This search goes through 11 crystals of space group R3m to find a mean nearest-neighbour distance of 2.81 Å, within 0.03 Å. We calculate the mean nearest-neighbour distance with SevenNet-l3i5 in SevenNet for one crystal at a time.

For every candidate, we already know the mean atomic mass, listed here:

```
candidate   mean atomic mass (u)
ZrSnTe3                   118.55
MgHgS2                     72.25
GaCdSbSe                   95.72
Ca3SiO5                    25.37
LiFe6Ge3Sn                 61.69
Hf4TiCN4                   82.99
GaIn3Sb2P2                 89.96
Hf2TiNb2C5                 65.07
CaZrPd2Sn2                 96.93
Y2ScInN4                   49.20
AlBiO3                     56.79
```

To choose among the candidates, the search uses what earlier results show for crystals of space group R3m, namely that a higher mean atomic mass mostly comes with a larger mean nearest-neighbour distance.

A first calculation for Ca3SiO5 yields 1.97 Å. Since the value is too low, we choose CaZrPd2Sn2, with a higher mean atomic mass of 96.93 u. The calculation gives 2.73 Å. A higher mean atomic mass should raise the value, so we try ZrSnTe3 (118.55 u) and find 2.82 Å. That matches the target of 2.81 Å, and the search stops after three runs.